Which of these 14 crystals of space group Cm has a minimum direct gap of 4.106 eV, within 0.100 eV? We calculate the minimum direct gap for one candidate at a time, using PBE in VASP 6.6.1.

Earlier calculations give us the formation energy of every candidate, listed here:

```json
[
  {"candidate": "Si4Ge5Sn", "formation energy (eV/atom)": 0.0476},
  {"candidate": "Lu2AlGaO6", "formation energy (eV/atom)": -2.9186},
  {"candidate": "SnPb2SeS2", "formation energy (eV/atom)": -0.5018},
  {"candidate": "Zn7HgSe2S6", "formation energy (eV/atom)": -0.6779},
  {"candidate": "Ge5Te4S", "formation energy (eV/atom)": -0.1048},
  {"candidate": "Si4GeC5", "formation energy (eV/atom)": -0.1380},
  {"candidate": "Sc2Sn2Te4Se", "formation energy (eV/atom)": -0.8064},
  {"candidate": "Ga3As2P", "formation energy (eV/atom)": -0.3556},
  {"candidate": "MgZn6O7", "formation energy (eV/atom)": -1.6060},
  {"candidate": "Si10GeSn", "formation energy (eV/atom)": 0.0554},
  {"candidate": "VGaSb4S10", "formation energy (eV/atom)": -0.3107},
  {"candidate": "Sc2TiSiO7", "formation energy (eV/atom)": -3.2348},
  {"candidate": "ZnSiO3", "formation energy (eV/atom)": -1.9652},
  {"candidate": "MgZn4O5", "formation energy (eV/atom)": -1.6763}
]
```

To choose well, we use what earlier results show for crystals of space group Cm, namely that a higher formation energy mostly comes with a smaller minimum direct gap.

First we calculate Si4Ge5Sn and get a minimum direct gap of 0.515 eV. To bring the value up, we go to a crystal with a lower formation energy: Sc2TiSiO7, at -3.2348 eV/atom. This gives 4.061 eV. So this is the crystal we were looking for, and the search stops here after two runs.